For CaZn2As2 (P-3m1), we look for the biaxial strain in the (0001) plane that gives a mean nearest-neighbour distance of 2.581 Å (within 0.002 Å). Calculations with PET-OMAD-S in UPET 0.3.1 will tell us. Runs are possible at -3, -2, -1 and 0 %, and at no other setting.

Run one, at −3 %, gives 2.551 Å. We are too low at the moment. Recall that stretching a crystal usually moves its atoms apart. This points us to −1 %, which gives 2.582 Å.

That meets the tolerance. No further runs are needed. If we interpolate between runs, the exact value of 2.581 Å falls at about −1.06 %.